**Search over thickness of a film with (100) faces for a target density of states near the Fermi level of OsB2 (Pmmn)**

For OsB2 (Pmmn), the thickness of a film with (100) faces is sought at which the density of states near the Fermi level equals 0.342 states/eV per atom to within 0.008 states/eV per atom. The runs were made in VASP 6.6.1 with PBEsol. Calculations can be carried out only at the following settings: 4.3, 5.7, 7.2 and 8.6 Å.

A first run was made at 4.3 Å, giving 0.409 states/eV per atom. The first run used an extreme setting and gave too high a value. The search can therefore proceed in one direction only, and 7.2 Å is selected next. The result is 0.316 states/eV per atom. The target lies between the results at 4.3 Å and 7.2 Å, so 5.7 Å was tried next. It gave 0.340 states/eV per atom. This agrees with the target of 0.342 states/eV per atom within the tolerance. The search is therefore completed, after three runs.